The aim is to determine the pressure at which the lattice parameter c of LaAgSb2 (P4/nmm) reaches 10.4747 Å to within 0.0300 Å. The question is addressed through calculations with LDA in GPAW. Runs were possible at 0, 2, 4 and 8 GPa only, and the discussion below is confined to these settings.

A first run is made at 4 GPa, yielding 10.2799 Å.

At 2 GPa, the calculation gives 10.4001 Å. This setting was selected because the preceding value was too low and because pressure usually shortens the lattice parameters.

From the last two runs, a linear estimate gives about 0.8 GPa. Of the available settings, 0 GPa lies closest, and it yields 10.5344 Å.

Although the target of 10.4747 Å falls between the results obtained for 0 GPa and 2 GPa, which are neighbouring settings, neither result lies within the tolerance. Of the two, 0 GPa comes closest, giving 10.5344 Å. A straight line drawn between the two results would meet the target at roughly 0.9 GPa.